The aim is to establish, by r2SCAN+D4 calculations in VASP, the share of S replaced by Se at which the effective electron mass of BiSCl (Pnma) equals 0.591 mₑ to within 0.010 mₑ. Runs are limited to 0, 25, 50, 75 and 100 %, and no intermediate settings are available.

At 100 % the result is 0.389 mₑ. The initial run was made at a limit of the range, and its value is below the target. With only one side left to explore, the next run is 50 %. The result is 0.569 mₑ. Moving the right way, but not far enough: the search continued to 0 %, giving 0.639 mₑ. The last two runs, joined by a straight line, point to about 34 %. The run at 25 %, the nearest available, gives 0.593 mₑ. This meets the target of 0.591 mₑ within tolerance. The search is complete after four runs.